## The lattice parameter b of Cd4Te2SeS (Pm) as a function of pressure

Goal: a lattice parameter b of 4.4155 Å for Cd4Te2SeS (Pm), within 0.0050 Å, by choice of pressure. The runs are done with r2SCAN+D3(BJ) in the unnamed code. The calculations can be set up for the following settings and no others: 0, 1, 2 and 4 GPa.

At 1 GPa, the first calculation yields 4.3860 Å.

So far the result is too low. We know that pressure usually shortens the lattice parameters. This points to 0 GPa as the next setting, which gives 4.4159 Å.

This falls within the tolerance. The search is complete after two runs.

An interpolation between the runs places exactly 4.4155 Å at about 0.01 GPa.